Screening crystals that contain oxygen for a target minimum direct gap

Among 10 crystals that contain oxygen, I'm looking for one whose minimum direct gap comes to 3.1 eV, within 0.1 eV. Method: PBE in ABINIT, one candidate per run. The geometries used here were relaxed with PBEsol first.

For reference, the mean atomic mass of each candidate, known beforehand:

<table>
<tr><th>candidate</th><th>mean atomic mass (u)</th></tr>
<tr><td>Ti2SnPb3O9 (P4mm)</td><td>65</td></tr>
<tr><td>TiSnPb2O6 (Pmm2)</td><td>68</td></tr>
<tr><td>Si3SnO8 (C2)</td><td>28</td></tr>
<tr><td>Zr2SiGeO8 (I-4)</td><td>34</td></tr>
<tr><td>CaH12Br2O6 (P321)</td><td>15</td></tr>
<tr><td>K2TaNbO6 (P4/mmm)</td><td>45</td></tr>
<tr><td>Ba2YNbO6 (Fm-3m)</td><td>55</td></tr>
<tr><td>NbInO4 (P-4m2)</td><td>45</td></tr>
<tr><td>KTaO3 (cubic perovskite)</td><td>54</td></tr>
<tr><td>HfSi3O8 (Cmmm)</td><td>33</td></tr>
</table>

The choice leans on earlier results for crystals that contain oxygen, where a higher mean atomic mass has mostly meant a smaller minimum direct gap.

1. Starting with TiSnPb2O6, the calculated minimum direct gap is 2.2 eV.
2. That's too low, so next is a crystal with a lower mean atomic mass: Ba2YNbO6, at 55 u. It gives 3.1 eV.

This crystal fits the target of 3.1 eV. The search ends here.